Candidates: 11 crystals of space group P-6m2 that contain oxygen. Target: a density of 6.21 g/cm³, within 0.20 g/cm³. Method SevenNet-0, code SevenNet, one candidate per run.

The following table gives the known mean atomic mass of every candidate.

\begin{tabular}{lr}
\hline
candidate & mean atomic mass (u) \\
\hline
Y2Te2O & 89.80 \\
Ta2CO & 97.48 \\
RbSrCO3F & 36.01 \\
Mg2ZnO3 & 27.00 \\
HfGeO4 & 52.52 \\
ZnIn2SnO6 & 50.97 \\
La4As2O3 & 83.72 \\
MgZnO2 & 30.42 \\
Mg4ZnNi3O8 & 29.17 \\
KSrSiO3F & 31.69 \\
Nb2CO & 53.46 \\
\hline
\end{tabular}

Earlier results for crystals of space group P-6m2 that contain oxygen show that those with a higher mean atomic mass mostly have a higher density. This guides the choice.

Starting with Nb2CO gives a density of 7.76 g/cm³.

This is too high, so the next candidate has a lower mean atomic mass: RbSrCO3F, with 36.01 u. It gives 3.46 g/cm³.

Joining the last two results by a straight line, the target corresponds to a mean atomic mass near 47.17 u. Next is ZnIn2SnO6, at 50.97 u, giving 6.41 g/cm³.

It matches the target of 6.21 g/cm³. Search complete after three runs.